**Choice of biaxial strain in its plane to reach a specified ionisation energy for Sb2Te3 (single layer)**

The aim is to find the biaxial strain in its plane at which the ionisation energy of Sb2Te3 (single layer) reaches 5.027 eV, to within 0.010 eV. This is answered with LDA calculations in GPAW. The available runs are restricted to -1, -0.5, 0, +0.5 and +1 %.

Starting at 0 % yields 5.100 eV. Too high so far. A second run, needed to establish the direction, is made at -1 % and returns 4.963 eV. Fitting a straight line to the last two results puts the target at roughly -0.53 %. The closest setting that can be used is -0.5 %, and it gives 5.030 eV. This falls within tolerance, so the search is complete after three runs.